The strain along [100] under uniaxial stress needed for a target density in Si4GeSnN8 (P1)

For Si4GeSnN8 (P1) we search for the strain along [100] under uniaxial stress that gives a density of 4.42 g/cm³ within 0.01 g/cm³. Each run is a SevenNet-l3i5 calculation in SevenNet 0.13.0. Calculations can be done at -2.4, -1.2, 0, +1.2 and +2.4 %, and at no other setting.

Our first setting is 0 %. It gives 4.47 g/cm³. The current result is too high. It helps to recall that stretching a crystal usually lowers its density. Following that, we moved to +2.4 %, with a result of 4.42 g/cm³. That is within the tolerance, so the search ends here.